### Finding the pressure that gives ZrO2 (fluorite) a chosen mean nearest-neighbour distance

Which pressure gives ZrO2 (fluorite) a mean nearest-neighbour distance of 2.203 Å, within 0.002 Å? We answer this with PBE calculations in GPAW. The answer has to come from a fixed set of settings, because runs are possible only at 0, 3, 6 and 9 GPa.

We begin at 3 GPa, which gives 2.200 Å. So far the result is too low. We know that pressure usually brings the atoms closer together. This points us to 0 GPa, and the run there gives 2.209 Å. The target, 2.203 Å, lies between the results for 0 GPa and 3 GPa, but neither is within the tolerance. The closest is 3 GPa, with 2.200 Å. A straight line between the two results reaches the target at about 2.0 GPa.